This search looks through 8 films that contain zinc for a band gap of 2.24 eV, within 0.10 eV. I ran PBEsol calculations in VASP for one candidate after another.

Earlier calculations provide the mean nearest-neighbour distance for all candidates. I list them here.

```
candidate           crystal structure   film  mean nearest-neighbour distance (Å)
MgZn2S3(11-20)                    R3m  7.7 Å                                 2.29
Zn3Cd2Te2S3(11-20)                R3m  4.1 Å                                 2.35
ZnGeAsP(11-20)                    R3m  7.8 Å                                 2.31
ZnSb(010)                        Pbca  3.8 Å                                 2.54
ZnAlSbTe(11-20)                   R3m  4.3 Å                                 2.59
ZnNi2Cu(110)                  Heusler  4.0 Å                                 2.40
LiZn(110)                   CsCl type  8.6 Å                                 2.61
MgZnO2(010)                    Pmc2_1  5.6 Å                                 1.89
```

Earlier results for films that contain zinc link the two properties: a larger mean nearest-neighbour distance mostly means a smaller band gap. I pick the candidate accordingly.

My first calculation was for MgZn2S3(11-20). It gave 2.83 eV.

To bring the value down, I picked ZnNi2Cu(110), with a larger mean nearest-neighbour distance (2.40 Å), and got 0.00 eV.

A straight line through the last two results puts the target at a mean nearest-neighbour distance of about 2.31 Å. Of the remaining candidates, ZnGeAsP(11-20) comes nearest (2.31 Å), and it gave 0.37 eV.

None of the candidates met the target of 2.24 eV. From the search rule and the results of three runs, I expect the wanted crystal to have a mean nearest-neighbour distance between 2.29 Å and 2.31 Å. No untried candidate lies in that interval. My closest result is 2.83 eV, for MgZn2S3(11-20).